Here is how I found the strain along [0001] under uniaxial stress at which CuI (wurtzite) has a mean nearest-neighbour distance of 2.6201 Å, to within 0.0010 Å. All runs were done with PET-OMat-S in UPET. Runs are possible only at 0, +1, +2 and +3 %, so that is the set of settings to choose from.

The first run, at 0 %, gave 2.6145 Å. The value so far was too low, and since stretching a crystal usually moves its atoms apart, the next setting had to lie on the side that corrects this. I chose +2 %, which gave 2.6269 Å.

From a linear estimate based on the last two runs, the target should lie near +0.9 %, so I went to the nearest available setting, +1 %, and got 2.6208 Å. Since this lies within the tolerance, the search was complete after three runs.